The aim was to find, among 11 crystals of four elements, one whose maximum zone-centre phonon frequency without LO shift is 315.6 cm⁻¹ to within 20.0 cm⁻¹, calculating candidates one after another with PET-MAD-S 1.6+D3(BJ) in UPET.

We already had the mean atomic mass of each candidate, listed here.

| candidate | mean atomic mass (u) |
|---|---|
| YScAlN3 (P3m1) | 34 |
| BaScGeH (P-6m2) | 64 |
| CdHgPCl (R3m) | 95 |
| Li2TiWF12 (R-3m) | 30 |
| GaInTeSe (P3m1) | 98 |
| LiGaTeS (R3m) | 59 |
| GaIn5Sb4P2 (Cm) | 99 |
| Sb2SeSI2 (Pmn2_1) | 101 |
| Y2Sc3Ga2N7 (Imm2) | 39 |
| In3SbAsP (Imm2) | 95 |
| Ba2HfPbO6 (P4/mmm) | 76 |

For crystals of four elements, earlier results show a lower maximum zone-centre phonon frequency without LO shift mostly where the mean atomic mass is higher, so this trend guides the search.

The first candidate is Ba2HfPbO6, whose maximum zone-centre phonon frequency without LO shift comes out as 709.3 cm⁻¹. The value is above the target, and the next candidate therefore has a higher mean atomic mass. For Sb2SeSI2, with 101 u, the result is 317.8 cm⁻¹. This is within the tolerance, so the crystal sought has been found after two runs.